Finding a crystal with a target formation energy among crystals of space group Pmm2

Which of 12 crystals of space group Pmm2 has a formation energy of -0.759 eV/atom, within 0.100 eV/atom? We calculate the formation energy one candidate at a time with SevenNet-l3i5 in SevenNet 0.13.0.

Earlier calculations already provide the mean nearest-neighbour distance for every candidate, listed here.

```
candidate   mean nearest-neighbour distance (Å)
ZrHfTi2O8                                 2.098
BaSrZrTiO6                                2.127
Al3InAs2P2                                2.444
RhRu11                                    2.659
ScInN2                                    2.287
CsBiTeSe                                  3.062
In3SbAsP                                  2.666
ZrTiGe2O6                                 1.908
SrCaHfTiO6                                2.056
Au3Pd3Sn2                                 2.835
Sr2ZrPbO6                                 2.195
HfTi2Pb3O9                                2.034
```

The choice is guided by earlier results for crystals of space group Pmm2: where the mean nearest-neighbour distance is larger, the formation energy is mostly higher as well.

First, HfTi2Pb3O9: the result is -2.397 eV/atom.

To raise the value, the next candidate has a larger mean nearest-neighbour distance. This is Al3InAs2P2 at 2.444 Å, giving -0.477 eV/atom.

A linear estimate from the last two results gives a mean nearest-neighbour distance of about 2.384 Å. The closest remaining candidate is ScInN2, at 2.287 Å, which yields -0.808 eV/atom.

This is within the tolerance, so this crystal is the one sought.